There are 10 films that contain strontium to choose from, and the target is a surface energy of 1.12 J/m², within 0.04 J/m². Each candidate gets its own PET-OMat-S+D3(BJ) calculation in UPET 0.3.1.

As a starting point, here is the mean nearest-neighbour distance of each candidate from earlier calculations.

| candidate | crystal structure | film | mean nearest-neighbour distance (Å) |
|---|---|---|---|
| Sr3P2(10-10) | P-3m1 | 4.4 Å | 2.93 |
| Sr2TiSnO6(100) | I4/m | 11.2 Å | 2.06 |
| BaSrO2(11-20) | R-3m | 5.7 Å | 2.56 |
| K5Sr2As3(100) | I4/mmm | 10.8 Å | 3.24 |
| SrSb2O6(11-20) | P-31m | 8.1 Å | 2.02 |
| SrAlGaSe4(101) | P4/nbm | 4.8 Å | 2.50 |
| SrAgAs(11-20) | P6_3/mmc | 6.7 Å | 2.77 |
| SrZnO2(001) | Pnma | 5.6 Å | 2.03 |
| SrSiN2(010) | P2_1/c | 7.3 Å | 1.90 |
| Sr2HfO4(010) | Pbam | 15.5 Å | 2.19 |

Earlier results for films that contain strontium show that those with a larger mean nearest-neighbour distance mostly have a lower surface energy, which helps guide the choice. The search starts with SrSiN2(010), which gives 1.83 J/m². Above the target, then. Next in line is BaSrO2(11-20), chosen for its larger mean nearest-neighbour distance of 2.56 Å, and it gives 1.28 J/m². Joining the last two results with a straight line points to a mean nearest-neighbour distance of roughly 2.75 Å. That makes SrAgAs(11-20), with 2.77 Å, the next choice. It returns 1.11 J/m². This is the crystal the search was looking for, found after three runs.